The question is at what pressure the lattice parameter a of Ca2TiSnO6 (P4/mmm) reaches 3.9909 Å, to within 0.0040 Å. It is answered by calculations with PET-OMat-S in UPET 0.3.1. For reference, the available settings are 0, 3, 6, 9 and 12 GPa, and no others.

A first calculation at 6 GPa comes out at 3.9422 Å. 0 GPa was chosen next because pressure usually shortens the lattice parameters and the last value was too low. It comes out at 3.9887 Å. Inside the tolerance, so no further runs are needed. Two runs in all.